Which of the films with (100) faces has the wanted minimum direct gap

The target is a minimum direct gap of 0.61 eV, within 0.10 eV, among 12 films with (100) faces. Each candidate's minimum direct gap is calculated in turn with PBEsol in the unnamed plane-wave code.

The mean nearest-neighbour distance for each candidate, from earlier calculations:

```
candidate       crystal structure    film  mean nearest-neighbour distance (Å)
In3AsP2(100)                 Imm2   6.3 Å                                 2.55
In2CuAgS4(100)                I-4   5.6 Å                                 2.29
ZrHfO4(100)                 I-4m2   8.0 Å                                 1.99
BiVO4(100)               I4_1/amd  11.0 Å                                 1.81
LaTaSi2O8(100)              I-4m2   3.4 Å                                 1.73
Li2MgZrO4(100)              I-4m2   6.3 Å                                 2.04
HfTiO4(100)                  C2/m   6.0 Å                                 1.89
Cd2SiSnP4(100)                I-4  11.5 Å                                 2.35
MgZn2Te3(100)                Imm2   6.5 Å                                 2.62
CsRbO2(100)                  Imm2   6.3 Å                                 2.15
Ag2SiSe3(100)              Cmc2_1  12.0 Å                                 2.36
Ca4Bi2O(100)               I4/mmm   4.7 Å                                 2.64
```

The choice of candidates rests on earlier results for films with (100) faces: those with a larger mean nearest-neighbour distance mostly have a smaller minimum direct gap. For Li2MgZrO4(100), the first candidate, the result is 2.92 eV. Above the target. MgZn2Te3(100) has a larger mean nearest-neighbour distance, 2.62 Å, and gives 2.03 eV. The result is above the target, so I took Ca4Bi2O(100), with a larger mean nearest-neighbour distance of 2.64 Å. It gives 0.66 eV. This is the crystal I was looking for, so the search ends here.